## Locating a desired minimum direct gap among films with (110) faces that contain nitrogen

This search covered 11 films with (110) faces that contain nitrogen and sought a minimum direct gap of 3.0 eV, within 0.1 eV. Each candidate was calculated individually with PBEsol using the unnamed plane-wave code. Values of the mean nearest-neighbour distance from earlier calculations were available for all candidates and are given below.

| candidate | crystal structure | film | mean nearest-neighbour distance (Å) |
|---|---|---|---|
| LiGe2N3(110) | Cmc2_1 | 4.8 Å | 1.82 |
| In2PN(110) | Pmc2_1 | 6.6 Å | 2.18 |
| NaPN2(110) | I-42d | 7.0 Å | 1.79 |
| ZnCN2(110) | I-42d | 15.5 Å | 1.40 |
| ScGa2N3(110) | – | 10 Å, Sc at the surface | 1.95 |
| In2AsN(110) | – | 9 Å, N at the surface | 2.29 |
| Mg2SbN3(110) | Cmc2_1 | 15.4 Å | 1.99 |
| YSc2N3(110) | I4/mmm | 4.6 Å | 2.15 |
| YScInN3(110) | I4mm | 9.4 Å | 2.23 |
| YSc3InN5(110) | I4mm | 6.9 Å | 2.21 |
| YSc4GaN6(110) | – | 9 Å, Ga at the surface | 2.16 |

Earlier results for films with (110) faces that contain nitrogen showed that those with a larger mean nearest-neighbour distance mostly had a smaller minimum direct gap. This trend guided the choice of candidates.

1. The calculation for ZnCN2(110), the first candidate, yielded 3.4 eV.
2. This result was too high, so a crystal with a larger mean nearest-neighbour distance was taken next: NaPN2(110), with 1.79 Å, gave 3.0 eV.

This crystal was accordingly the one sought, and no further candidates were examined after two runs.